### Finding the thickness of a film with (001) faces at which ZrSi2 (Cmcm) reaches a given density of states near the Fermi level

In this exercise, the thickness of a film with (001) faces is varied until the density of states near the Fermi level of ZrSi2 (Cmcm) equals 0.56 states/eV per atom within 0.01 states/eV per atom. The values are calculated with PBE using GPAW 26.7.0. Runs may be carried out at 3.7, 5.5, 7.4 and 9.2 Å, and at no other settings.

Starting at 9.2 Å, we obtain 0.38 states/eV per atom. The first run was placed at one end of the range of settings, and its result came out too low. Only settings on one side are left to try, so the search moves to 7.4 Å, which gives 0.40 states/eV per atom. The change was in the right sense but too small. The next run is therefore made further on, at 3.7 Å, and gives 0.56 states/eV per atom. This value is close enough to 0.56 states/eV per atom, and the search is complete after three runs.

The runs described above are collected in the following table, in the order in which they were carried out.

| thickness (Å) | DOS within 0.2 eV of the Fermi level (states/eV per atom) |
|---|---|
| 9.2 | 0.38 |
| 7.4 | 0.40 |
| 3.7 | 0.56 |